# Search for a target work function among films that contain silicon

Among 13 films that contain silicon, the one with a work function of 3.59 eV, within 0.07 eV, is sought. Candidates are calculated one after another with PBEsol, using VASP. Values of mean nearest-neighbour distance from earlier calculations are available for all candidates and are given below.

| candidate | crystal structure | film | mean nearest-neighbour distance (Å) |
|---|---|---|---|
| Ta2Pt6Si3Ge(100) | – | 7 Å, Ta at the surface | 2.4776 |
| Si4SO7(110) | – | 12 Å, S at the surface | 1.7885 |
| Ta3Si5Ge(001) | C2 | 6.6 Å | 2.6082 |
| Ti2Ni2SiGe(010) | P2_1/m | 3.7 Å | 2.3455 |
| CoIrSi4(11-20) | R-3m | 3.9 Å | 2.2747 |
| Co2Si(001) | Pnma | 7.0 Å | 2.2898 |
| W2MoSi6(100) | C2/m | 7.8 Å | 2.5352 |
| Ni2Si(010) | Pnma | 5.6 Å | 2.2860 |
| Co3Ni2Si10(110) | – | 10 Å, Ni at the surface | 2.2946 |
| BaSi(100) | – | 7 Å, Ba at the surface | 2.8724 |
| NiSi2P3(100) | Imm2 | 7.0 Å | 2.2049 |
| WMoSi4(100) | Cmmm | 4.5 Å | 2.5179 |
| BeOs2Si(110) | Heusler | 4.1 Å | 2.4431 |

Earlier results for films that contain silicon show that a larger mean nearest-neighbour distance mostly goes with a smaller work function. This tendency guided the choice of candidates.

Ni2Si(010) is calculated first and gives 5.03 eV. Since the result is too high, BaSi(100) is chosen next for its larger mean nearest-neighbour distance of 2.8724 Å. Its calculated value is 3.09 eV. From the last two results, a linear estimate gives a mean nearest-neighbour distance of roughly 2.7213 Å. The nearest remaining candidate, Ta3Si5Ge(001), has 2.6082 Å and gives 4.31 eV. Within the set of candidates, the search produced no match. According to the results and the rule governing the search, a mean nearest-neighbour distance between 2.6082 Å and 2.8724 Å would be required. No untried candidate has a value in this interval. The result closest to it was 3.09 eV, for BaSi(100).